### The maximum zone-centre phonon frequency without LO shift of crystals of the WC type: a targeted search

The question is which of 10 crystals of the WC type has a maximum zone-centre phonon frequency without LO shift of 351.76 cm⁻¹, within 8.00 cm⁻¹. We calculate the maximum zone-centre phonon frequency without LO shift for one candidate at a time, with PBE in CP2K. Previous calculations provide the mean nearest-neighbour distance of all candidates, and we summarise them in the table that follows.

\begin{tabular}{lr}
\hline
candidate & mean nearest-neighbour distance (Å) \\
\hline
AlRh & 2.565 \\
ZnAl & 2.814 \\
RuSi & 2.480 \\
ZnIn & 2.947 \\
MoP & 2.461 \\
AlW & 2.766 \\
AlRu & 2.569 \\
WN & 2.195 \\
AlAg & 2.807 \\
YSc & 3.380 \\
\hline
\end{tabular}

Among crystals of the WC type, a larger mean nearest-neighbour distance mostly goes with a lower maximum zone-centre phonon frequency without LO shift, as earlier results show. We use this to choose which candidate to calculate. We begin with ZnAl. Result: 212.42 cm⁻¹. Since we are below the target, we move to a smaller mean nearest-neighbour distance. MoP, at 2.461 Å, gives 399.17 cm⁻¹. Joining the two latest results by a straight line, we expect the target near a mean nearest-neighbour distance of 2.551 Å. We take AlRh, whose mean nearest-neighbour distance of 2.565 Å is nearest, and obtain 348.29 cm⁻¹. The search is complete: this is the crystal we were after, found after three runs.